In this section I look for the biaxial strain in the (001) plane that brings the volume per atom of AlCuO2 (I-42d) to 11.41 Å³, within 0.01 Å³, with calculations done in SevenNet 0.13.0 at the SevenNet-0 level. Only the settings 0, +0.8, +1.6 and +2.4 % were available for the runs.

At +2.4 %, the first calculation gives 11.57 Å³.

It is known that stretching a crystal usually gives it more volume. As the current value was too high, this pointed towards +1.6 %, and that run returned 11.52 Å³.

A linear estimate from the last two runs puts the target near -0.16 %, so I chose the nearest available setting, 0 %, where the result is 11.42 Å³.

This is close enough to the target of 11.41 Å³, so the search ended after three runs.